The question for this part of the work was which of 15 crystals that contain cadmium reaches a mean nearest-neighbour distance of 2.4435 Å, within 0.0090 Å. We answered it with Stillinger-Weber calculations in LAMMPS 22 Jul 2025, one candidate after another.

We started from the known mean atomic mass of all candidates, given in the table below.

| candidate | mean atomic mass (u) |
|---|---|
| Zn3CdTeSeS2 (Pmm2) | 72.4 |
| Zn2Cd3Se2S3 (R3m) | 72.2 |
| Zn3CdTe2S2 (Cmm2) | 78.5 |
| Cd2HgSe3 (P3m1) | 110.4 |
| Cd3Hg3SeS5 (Cm) | 98.2 |
| Cd7Se2S5 (I-4m2) | 78.9 |
| Cd3Se2S (Cc) | 87.9 |
| Cd2Hg6Se3S5 (P3m1) | 114.1 |
| Zn2CdS3 (R3) | 56.6 |
| Zn3CdSe2S2 (R3m) | 66.3 |
| ZnCd3Te2S2 (Pm) | 90.2 |
| Cd4Te2SeS (I-42m) | 102.0 |
| Cd4Hg4TeSe4S3 (R3m) | 112.0 |
| Zn2CdHgTe4 (R3m) | 119.3 |
| CdHg2S3 (P3m1) | 101.6 |

The selection was guided by the trend seen earlier for crystals that contain cadmium, in which a higher mean atomic mass mostly comes with a larger mean nearest-neighbour distance.

For ZnCd3Te2S2, the first candidate, the mean nearest-neighbour distance turned out to be 2.5201 Å. This is too high, so we turned next to a crystal with a lower mean atomic mass, namely Zn3CdTeSeS2, whose mean atomic mass is 72.4 u. It gave 2.4509 Å. This is the crystal that was sought, so the search ended here after two runs.